## Searching among crystals of space group Pmm2 that contain tin for a given maximum zone-centre phonon frequency without LO shift

The goal is a maximum zone-centre phonon frequency without LO shift of 374.18 cm⁻¹, to within 20.00 cm⁻¹, among 14 crystals of space group Pmm2 that contain tin. Candidates are calculated one after another with PBEsol in the unnamed code.

For every candidate, the mean nearest-neighbour distance is already available from previous calculations and is listed below.

```
candidate   mean nearest-neighbour distance (Å)
CdAg5Sn2                                 2.9250
CuAgSn2                                  2.7332
Ge2SnPb                                  2.6160
Ca2TiSnO6                                2.0073
TiSnPb2O6                                2.0455
Sr3ZrSn2O9                               2.1838
SrHfTiSnO6                               2.0282
NbGe2Sn                                  2.6231
HfTiSn2O6                                1.9967
BaZr2SnO6                                2.1505
LaTaSn2O6                                2.0426
ZrHf2SnO8                                2.0507
Mg2TiSnO6                                1.9261
Ge7Sn                                    2.4802
```

Among crystals of space group Pmm2 that contain tin, a larger mean nearest-neighbour distance has mostly gone with a lower maximum zone-centre phonon frequency without LO shift in earlier results, and the search uses this.

1. Starting with Ca2TiSnO6, the maximum zone-centre phonon frequency without LO shift comes out at 793.33 cm⁻¹.
2. The value exceeds the target, so the next candidate has a larger mean nearest-neighbour distance. Ge2SnPb, at 2.6160 Å, gives 222.51 cm⁻¹.
3. A straight line through the last two results puts the target at a mean nearest-neighbour distance of about 2.4543 Å. Nearest among the rest is Ge7Sn (2.4802 Å), which gives 275.91 cm⁻¹.
4. Linear estimate: mean nearest-neighbour distance ≈ 2.2303 Å. Closest remaining candidate: Sr3ZrSn2O9, at 2.1838 Å. Result: 779.90 cm⁻¹.

After four runs, the search ends without a match. The results so far and the search rule place the wanted mean nearest-neighbour distance between 2.1838 Å and 2.4802 Å, but none of the untried candidates falls in that range. The closest result was that of Ge7Sn, at 275.91 cm⁻¹.